Here are 8 crystals of space group C2/m. We want one whose minimum direct gap comes to 0.84 eV, within 0.04 eV. Candidates are calculated one after another with LDA in GPAW 26.7.0. The atomic positions and cells come from an earlier relaxation with r2SCAN+rVV10. Each candidate comes with a known mean atomic mass:

```
candidate   mean atomic mass (u)
NiPS3                      37.17
PtSnSe4                   104.95
AlB2N3                     15.10
SnBiSbTe4                 137.12
GeSnBi4Te8                146.29
PdGeS3                     55.05
GeSnSb4Te8                121.37
GeBiSbTe4                 130.54
```

Earlier results for crystals of space group C2/m show a pattern. Those with a higher mean atomic mass mostly have a smaller minimum direct gap. That helps steer the search.

1. The first calculation is for SnBiSbTe4. It yields 0.32 eV.
2. That is too low, so the next candidate should have a lower mean atomic mass. The choice is PtSnSe4, whose mean atomic mass is 104.95 u. It gives 0.82 eV.

That makes this crystal the answer. It took two runs to find it.